Which of 11 films with (11-20) faces comes to an ionisation energy of 5.64 eV, within 0.06 eV, was determined through successive revPBE calculations in Quantum ESPRESSO, one candidate per run. The atomic positions and cell shapes had been optimized beforehand with PBEsol. For each candidate, the band gap had already been calculated. These values are as follows.

```
candidate          crystal structure                    film  band gap (eV)
GaAlP2(11-20)                   P3m1                  11.5 Å          1.567
Mg2Zn2SeS3(11-20)               P3m1                   9.8 Å          2.678
CdHgTeS(11-20)                     –  8 Å, Te at the surface          1.498
CdHgS2(11-20)                      –   8 Å, S at the surface          1.441
B2PN(11-20)                      R3m                   8.7 Å          0.240
GaSb(11-20)                 wurtzite                   8.6 Å          0.984
KLuF4(11-20)                    R-3m                   7.8 Å          6.528
ZnHgSe2(11-20)                  P3m1                   8.3 Å          1.312
MgCdSeS(11-20)                  P3m1                   8.3 Å          2.470
InBP2(11-20)                     R3m                   9.1 Å          0.301
SnPbTeSe(11-20)                  R3m                   8.7 Å          0.801
```

Among films with (11-20) faces, a larger band gap has in earlier results mostly gone with a higher ionisation energy, which served as a guide in choosing the next candidate.

The search begins with CdHgS2(11-20), which gives 5.80 eV.

This is too high, so a crystal with a smaller band gap is taken next: GaSb(11-20), with a band gap of 0.984 eV. It gives 4.69 eV.

Drawing a straight line through the last two points suggests a band gap of roughly 1.375 eV, and ZnHgSe2(11-20), at 1.312 eV, is the closest candidate left. Its value is 5.51 eV.

The search ended without a match. Taken together, the results and the rule that guided the search place the sought crystal at a band gap between 1.312 eV and 1.441 eV, yet none of the remaining candidates falls within that interval. The closest value obtained was that of ZnHgSe2(11-20), at 5.51 eV.